At which biaxial strain in the (0001) plane does Ti3Nb2W3N8 (P3m1) reach a mean nearest-neighbour distance of 2.163 Å, within 0.002 Å? I worked this out with PET-OMAD-S calculations in UPET 0.3.1. Keep in mind that the calculations can only be done at 0, +1, +2 and +3 %.

Starting at 0 %, the calculation gave 2.145 Å. With the current value too low, and given that stretching a crystal usually moves its atoms apart, the sensible next step was +1 %. It produced 2.152 Å. The last two runs, joined by a straight line, point to roughly +2.6 %. I used +3 %, the closest available, and it gave 2.168 Å. From a linear estimate through the last two runs, the target should be at about +2.4 %. At +2 %, the nearest available setting, the result was 2.160 Å. Neither of the adjacent settings +2 % and +3 % gets within the tolerance, although 2.163 Å lies between what they give. The best of them is +2 %, with 2.160 Å. By linear interpolation the target would be reached at about +2.4 %, which is not one of the available settings.

All of the runs above are collected here in the order I ran them.

```
strain (%),mean nearest-neighbour distance (Å)
0,2.145
1,2.152
3,2.168
2,2.160
```